# Finding the strain along [11-20] under uniaxial stress that gives Sb2TeSe2 (R-3m) a target density

This workflow searches for the strain along [11-20] under uniaxial stress that brings the density of Sb2TeSe2 (R-3m) to 6.500 g/cm³ (tolerance 0.004 g/cm³). Each run is an LDA calculation in VASP. No intermediate settings are available, as runs are limited to -2, -1, 0, +1 and +2 %.

At +2 %, the initial run yields 6.438 g/cm³. At this point the result is too low. It is known that stretching a crystal usually lowers its density, so the search moves to +1 %, obtaining 6.457 g/cm³.

The last two runs, joined by a straight line, point to about -1.3 %. Running at the nearest available setting, -1 %, gives 6.499 g/cm³. The result is close enough to 6.500 g/cm³, and the search stops here after three runs.